The search covers 13 crystals that contain sulfur. Its aim is a formation energy of -0.4055 eV/atom, within 0.0100 eV/atom. Each step is one calculation with revPBE+D3(BJ) in SIESTA.

The volume per atom of every candidate is known from earlier calculations. It is listed below.

| candidate | structure | volume per atom (Å³) |
|---|---|---|
| Cd5HgTeSe2S3 | Pm | 27.657 |
| CdS | zinc blende | 25.167 |
| Mg3Se2S | I-4m2 | 24.858 |
| Cd2SeS | Cm | 26.762 |
| Cd5HgSe3S3 | Pm | 26.880 |
| Al8Te2Se3S3 | P3m1 | 23.909 |
| Zn3Se2S | I-4m2 | 21.942 |
| In8Te2Se3S3 | P3m1 | 29.014 |
| Cd3Se2S | I-4m2 | 27.582 |
| Mg4As2S | P-6m2 | 25.787 |
| Cd5HgTe3S3 | Pm | 29.338 |
| Ga2SeS | P-3m1 | 22.878 |
| Al2SeS | P-3m1 | 22.382 |

This search draws on earlier results for crystals that contain sulfur. In those, the formation energy was mostly higher when the volume per atom was larger. The next candidate is chosen accordingly.

For Al8Te2Se3S3, the first candidate, the formation energy is -0.6318 eV/atom. This is below the target. The next candidate should have a larger volume per atom. The choice is Cd5HgSe3S3 (26.880 Å³), which gives -0.5398 eV/atom. A result that is too low calls for a larger volume per atom. The candidate Cd5HgTeSe2S3 has 27.657 Å³. It yields -0.4933 eV/atom. If the last two results are joined by a straight line, the target corresponds to a volume per atom of roughly 29.124 Å³. Among those not yet calculated, In8Te2Se3S3 (29.014 Å³) is nearest, and the result is -0.4835 eV/atom. The result falls short. Next comes Cd5HgTe3S3, with a larger volume per atom of 29.338 Å³. The calculation gives -0.4005 eV/atom. This result meets the target of -0.4055 eV/atom. The search ends with this crystal.